The question was which strain along [110] under uniaxial stress brings the minimum direct gap of Cu2HgGeS4 (I-42m) to 0.267 eV, give or take 0.007 eV. I answered it with r2SCAN runs in VASP 6.6.1. We can only run it at 0, +0.75, +1.5 and +2.25 %.

At 0 %, the result was 0.319 eV. The first run used a setting at one end of the range, and its value was too high. So only settings on one side are left. Next I tried +1.5 %. It gives 0.247 eV. From the last two runs, a linear estimate gives roughly +1.08 %. So I ran +0.75 %, the nearest setting. That gave 0.283 eV. The search ends without a match. The target of 0.267 eV lies between the results for +0.75 % and +1.5 %, which are neighbouring settings. Both miss the tolerance. +0.75 % comes closest, with 0.283 eV. A line between the two points gives about +1.08 %.